Which biaxial strain in the (0001) plane brings the mean nearest-neighbour distance of In5BP2N4 (P3m1) to 2.0858 Å? We accept results within 0.0006 Å. Each run is done with SevenNet 0.13.0 at the SevenNet-0+D3(BJ) level. The list of possible settings is fixed: -2, -1, 0, +1 and +2 %. Runs at other settings are not possible.

The first run, at 0 %, gives 2.0831 Å. So far the result is too low. From physics, stretching a crystal usually moves its atoms apart. The next setting is chosen on the side this points to. +1 % gives 2.0862 Å. The target is met at +1 %, which gives 2.0862 Å. The search took two runs.